### Search for a given mean nearest-neighbour distance in crystals of two elements

Target: a mean nearest-neighbour distance of 2.63 Å, within 0.02 Å, among 9 crystals of two elements. Candidates are computed in turn with PBE in CP2K 2026.2.

Known mean atomic mass of the candidates:

| candidate | structure | mean atomic mass (u) |
|---|---|---|
| SrI2 | fluorite | 113.81 |
| InP | WC type | 72.90 |
| ZrN | rock salt | 52.62 |
| Cu2Pd5 | C2/m | 94.17 |
| ZrSi3 | I4/mmm | 43.87 |
| PdRh | P4/mmm | 104.66 |
| RuAs4 | P2_1/c | 80.15 |
| NbGe | rock salt | 82.77 |
| GaCd3 | R-3m | 101.74 |

Among crystals of two elements, those whose mean atomic mass is higher have mostly shown a larger mean nearest-neighbour distance in earlier results. The search uses this as a guide. Starting with Cu2Pd5, the calculated mean nearest-neighbour distance is 2.68 Å. The result is too high. Next comes RuAs4, whose mean atomic mass is lower (80.15 u). It gives 2.46 Å. A straight line through the last two results puts the target at a mean atomic mass of about 90.98 u. Of those left, NbGe comes nearest (82.77 u) and gives 2.64 Å. This is the crystal that was wanted, and the search ends.